**Search over biaxial strain in the (0001) plane for a target static permittivity in Ba2H3NO6 (P-62m)**

Goal: a static permittivity of 12.7 (within 0.1) for Ba2H3NO6 (P-62m), reached by changing the biaxial strain in the (0001) plane. Calculations were done with PBEsol in VASP 6.6.1. Calculations could be set up at 0, +1.2, +2.4 and +3.6 % and at no other settings.

The first run, at 0 %, gave 9.9.

After the first run at the end of the range gave too low a value, the only settings left were on one side of it. We ran +2.4 % next. The result was 11.5.

From a linear estimate through the last two runs, the target lay at about +4.2 %. We ran the nearest available setting, +3.6 %, and got 12.6.

This was within the tolerance, so the search ended after three runs.